**Finding the strain along [001] under uniaxial stress that gives CrN (I4/mmm) a chosen density**

At which strain along [001] under uniaxial stress does the density of CrN (I4/mmm) equal 6.45 g/cm³, within 0.01 g/cm³? Calculations with PBEsol in VASP 6.6.1 settle it. The search is limited to -1, 0, +1 and +2 %. Runs cannot be made at any other setting.

The opening run uses 0 %. It yields 6.49 g/cm³. So far the result is too high. Since stretching a crystal usually lowers its density, the search moves to +2 %. That run gives 6.40 g/cm³. The last two runs define a straight line. It meets the target near +0.9 %. The run is made at +1 %, the nearest setting, and gives 6.44 g/cm³. The target is met. The search ends here, after three runs.